## Screening films with (11-20) faces that contain silicon for a target surface energy

Among 10 films with (11-20) faces that contain silicon, the search is for one with a surface energy of 0.431 J/m² within 0.060 J/m², using PET-OMAD-S calculations in UPET 0.3.1, one candidate at a time.

Each candidate's mean nearest-neighbour distance, known from earlier calculations, appears in the following table.

| candidate | crystal structure | film | mean nearest-neighbour distance (Å) |
|---|---|---|---|
| Si3GeSn2C4(11-20) | P3m1 | 5.2 Å | 1.945 |
| MoSiC2(11-20) | R3m | 6.2 Å | 1.870 |
| SiGe6C(11-20) | P3m1 | 3.8 Å | 2.193 |
| SiC(11-20) | R-3m | 7.7 Å | 1.678 |
| Ga2CuSiN4(11-20) | P-6m2 | 4.8 Å | 1.833 |
| HfSiC2(11-20) | R3m | 8.3 Å | 1.931 |
| ZnSiN2(11-20) | R3m | 4.6 Å | 1.743 |
| SrSi2(11-20) | CdI2 type | 4.0 Å | 2.675 |
| SiGe5C2(11-20) | P3m1 | 7.2 Å | 2.112 |
| BaSi2(11-20) | P6/mmm | 10.2 Å | 2.723 |

In earlier results for films with (11-20) faces that contain silicon, the surface energy is mostly lower where the mean nearest-neighbour distance is larger. This is used to choose the next candidate.

Starting with SiGe6C(11-20), the calculation gives 0.746 J/m². Too high. Next comes SrSi2(11-20), whose mean nearest-neighbour distance is larger, at 2.675 Å, and its result is 0.780 J/m². Moving away from the target, the result for SrSi2(11-20) goes against the rule of thumb, and the mean nearest-neighbour distance is evidently not all that counts. The search goes on. With the result too high, BaSi2(11-20) is chosen for its larger mean nearest-neighbour distance of 2.723 Å. It yields 0.447 J/m². Its value matches the target of 0.431 J/m² within the tolerance, so the search ends here.